Which crystal, of 10 films with (010) faces that contain nitrogen, reaches a band gap of 1.29 eV, within 0.05 eV? Candidates are calculated singly with PBEsol in VASP 6.6.1.

Known values of the mean nearest-neighbour distance, from earlier calculations:

| candidate | crystal structure | film | mean nearest-neighbour distance (Å) |
|---|---|---|---|
| GaIn3N4(010) | Cm | 5.2 Å | 2.00 |
| Ga3AsPN(010) | Cm | 5.5 Å | 2.08 |
| Zr2Hf3N5(010) | Immm | 9.0 Å | 2.18 |
| AlGaIn4N6(010) | Cm | 5.1 Å | 1.98 |
| Mg2Be4P3N(010) | Cm | 5.3 Å | 1.98 |
| Ga2AsN(010) | Cm | 10.7 Å | 2.05 |
| Ti2Al2CN(010) | Imm2 | 8.3 Å | 2.02 |
| YSc2AlN4(010) | Cm | 7.9 Å | 2.05 |
| NaNO2(010) | Imm2 | 8.1 Å | 1.55 |
| Al2GaInN4(010) | – | 12 Å, Ga at the surface | 1.91 |

In earlier results for films with (010) faces that contain nitrogen, mean nearest-neighbour distance and band gap mostly move in opposite directions. A candidate with a larger mean nearest-neighbour distance is therefore expected to have a smaller band gap.

The first candidate is NaNO2(010), with a band gap of 1.77 eV. That is too high, so the next candidate has a larger mean nearest-neighbour distance: Al2GaInN4(010), at 1.91 Å. It gives 1.33 eV. That matches 1.29 eV within the tolerance. The search stops after two runs.